Using LDA in Quantum ESPRESSO, I searched for the strain along [0001] under uniaxial stress at which the volume per atom of NiTe2 (CdI2 type) equals 21.214 Å³, within a tolerance of 0.020 Å³. Runs are possible only at the following settings: -3, -2, -1 and 0 %.

A first run at 0 % gave a value of 21.417 Å³. It is known that stretching a crystal usually gives it more volume. As the value was too high, the next run used −2 %, and the result was 21.201 Å³. With this result the target is met within the tolerance, after two runs. Interpolating between the runs, exactly 21.214 Å³ would be reached at about −1.88 %.